Longitudinal speed of sound among crystals of four elements

We look for a longitudinal speed of sound of 2.987 km/s, within 0.100 km/s, among 16 crystals of four elements. Each candidate gets its own PBEsol calculation in VASP. We start from earlier calculations of the mean nearest-neighbour distance. The table gives it for every candidate.

| candidate | structure | mean nearest-neighbour distance (Å) |
|---|---|---|
| SrZr2PbO6 | Cmmm | 2.19 |
| Nb4Ru2CN | P-3m1 | 2.30 |
| Al4GaSb2As3 | I-4m2 | 2.53 |
| Ti2SnPbO6 | P4mm | 1.97 |
| CsKCdSe2 | P-4m2 | 3.00 |
| ScAl2InSe6 | R3 | 2.57 |
| Li4Mg4Bi3As | P-43m | 2.79 |
| CdSnPbSe3 | P3m1 | 2.92 |
| Al5Sb2As2P | Cm | 2.47 |
| AlGaSbP | Pmm2 | 2.46 |
| ZnCu2GeTe4 | I-42m | 2.56 |
| Ga2InB2N5 | I-4m2 | 1.78 |
| Ba2NbFeO6 | Fm-3m | 2.17 |
| SiGeSb2O | Cc | 2.08 |
| In4SbAs2P | P3m1 | 2.63 |
| InTlTeS4 | I-4 | 2.53 |

For crystals of four elements, mean nearest-neighbour distance and longitudinal speed of sound mostly move in opposite directions in earlier results. A larger mean nearest-neighbour distance thus points to a lower longitudinal speed of sound. This rule is limited to crystals of four elements.

We start with In4SbAs2P, which gives 3.940 km/s. Since the result is too high, the next choice is Li4Mg4Bi3As, with a larger mean nearest-neighbour distance of 2.79 Å. The calculation gives 3.865 km/s. Above target. We move to a larger mean nearest-neighbour distance and calculate CsKCdSe2, at 3.00 Å. This gives 2.984 km/s. Its result meets the target of 2.987 km/s. This crystal is the answer.